Dependence of the volume per atom of W5Mo2 (Fmmm) on biaxial strain in the (001) plane

We determine the biaxial strain in the (001) plane at which the volume per atom of W5Mo2 (Fmmm) reaches 15.6 Å³, within 0.1 Å³, using EAM calculations in LAMMPS. Calculations are available only at -3, -1.5, 0, +1.5 and +3 %.

Starting at 0 %, we obtain 15.8 Å³.

It is known that stretching a crystal usually gives it more volume. As the result was too high, the search moved to -3 % and obtained 15.3 Å³.

From the last two runs, a linear estimate puts the target at about -1.2 %. The closest available setting is -1.5 %, which gives 15.6 Å³.

The result meets the target of 15.6 Å³ within the tolerance, ending the search after three runs.